Controlling the volume per atom of K2NaCl3 (I4/mmm) through the biaxial strain in the (001) plane

We searched for the biaxial strain in the (001) plane that brought the volume per atom of K2NaCl3 (I4/mmm) to 27.02 Å³, within 0.07 Å³, using PBE+D3(BJ) calculations performed with VASP. The grid of settings comprised -3, -2, -1 and 0 % only.

The search began at -3 %, where the value was 26.50 Å³.

The value obtained so far was too low. Since stretching a crystal usually gives it more volume, the next run used -1 %, which gave 27.47 Å³.

A linear estimate from the last two runs placed the target near -1.9 %, so the next run was made at -2 %, the closest available setting. It gave 26.98 Å³.

The search was thus concluded at -2 %, with a value of 26.98 Å³ after three runs.